We searched for the pressure that brought the band gap of RuO4 (C2/c) to 3.641 eV, within 0.010 eV, using HSE06+D3 calculations in VASP 6.6.1. Calculations were possible only at 0, 1, 2 and 3 GPa, so the search was restricted to these settings.

Starting at 0 GPa, the calculation returned 3.879 eV. The opening run sat at one end of the range of settings, and its result was too high. That left settings on one side only, and the run at 2 GPa that followed gave 3.704 eV. A linear estimate from the last two runs put the target at about 2.7 GPa, so we ran at 3 GPa, the closest setting available. It gave 3.641 eV. With this result inside the tolerance, the search was complete after three runs.